At which share of Rh replaced by Cu does the longitudinal speed of sound of Rh (fcc) reach 6.32 km/s, within 0.07 km/s? We answer this with PET-OMAD-S calculations in UPET. The available settings are 0, 25, 50, 75 and 100 %, and no others can be used for a run.

The starting run at 75 % comes out at 5.01 km/s.

We are below the target and need a second point to find the direction. At 25 % the result is 5.70 km/s.

The last step went the right way but not far enough, so we go further, to 0 %. This gives 6.36 km/s.

The target is met at 0 %, where the result is 6.36 km/s. In all we needed three runs.

Here are the runs from this section once more, in the order in which they were done.

| share replaced (%) | longitudinal speed of sound (km/s) |
|---|---|
| 75 | 5.01 |
| 25 | 5.70 |
| 0 | 6.36 |